At which biaxial strain in the (0001) plane does the elastic constant C12 of GaBSbAs (R3m) come to 41.73 GPa, within 0.70 GPa? We answer this with PBEsol calculations in Quantum ESPRESSO 7.5. We can run the calculation at 0, +0.8, +1.6 and +2.4 %, and at no other setting.

At +1.6 %, the first run yields 32.47 GPa. This is too low. One run does not show which way to go. A second run at +2.4 % gives 28.29 GPa. Draw a straight line through the last two points. It meets the target near -0.17 %. At 0 %, the closest setting, we get 42.15 GPa. This matches the target of 41.73 GPa within the tolerance. The search ends after three runs.